Tuning the band gap of LaF3 (Pnma) by strain along [100] under uniaxial stress

For LaF3 (Pnma), we want the strain along [100] under uniaxial stress at which its band gap equals 9.675 eV within 0.005 eV. Runs with HSE06+D3(BJ)-ATM in the unnamed plane-wave code settle this. All structures used here had first been relaxed with PBE. The settings available for the runs were -1, -0.5, 0, +0.5 and +1 %, and no others.

Starting with 0 %, we get 9.654 eV. The result falls short of the target, and one run gives no direction, so the next run is at +0.5 %. It gives 9.631 eV. From the last two runs, a linear estimate gives about -0.46 %. We take the nearest available setting, -0.5 %, and obtain 9.677 eV. That is close enough to the target of 9.675 eV, and the search stops after three runs.